Search for the biaxial strain in the (100) plane that gives MgZnO2 (P-4m2) a target transverse speed of sound

For MgZnO2 (P-4m2), the biaxial strain in the (100) plane is varied until the transverse speed of sound equals 3.07 km/s within 0.01 km/s. All runs use PBEsol in Quantum ESPRESSO. No settings other than -2, -1, 0, +1 and +2 % are available for runs.

First, 0 % is tried, giving 3.14 km/s.

The value is too high, and the direction to go is not yet clear. A second run at -1 % gives 3.07 km/s. The target is reached within the tolerance, and the search is stopped.